We determine the pressure at which HgPbS2 (R-3m) has a lattice parameter a of 3.902 Å. The tolerance is 0.005 Å. Calculations use LDA as implemented in Quantum ESPRESSO 7.5. Calculations are available only at 0, 2, 4, 6 and 8 GPa.

At 2 GPa, the first calculation yields 3.971 Å. The result to date is too high. The next step follows from the fact that pressure usually shortens the lattice parameters. Setting 4 GPa gives 3.946 Å. A linear estimate from the last two runs points to about 7.5 GPa. We run the closest available setting, 8 GPa. This yields 3.904 Å. This agrees with the target within the tolerance, and the search ends.